Search over pressure for a set lattice parameter a of ZrRu3N4 (Cmmm)

The question is which pressure brings the lattice parameter a of ZrRu3N4 (Cmmm) to 5.62 Å, within 0.01 Å. Calculations with PBEsol in Quantum ESPRESSO answer it. Runs are possible only at 0, 3, 6 and 12 GPa.

Run one is at 0 GPa. It gives 5.65 Å.

The value so far is too high. It is known that pressure usually shortens the lattice parameters. This points to 6 GPa. The run there gave 5.60 Å.

A straight line through the last two runs reaches the target near 3.6 GPa. The nearest available setting is 3 GPa. It gives 5.62 Å.

The value falls inside the tolerance. The search took three runs in all.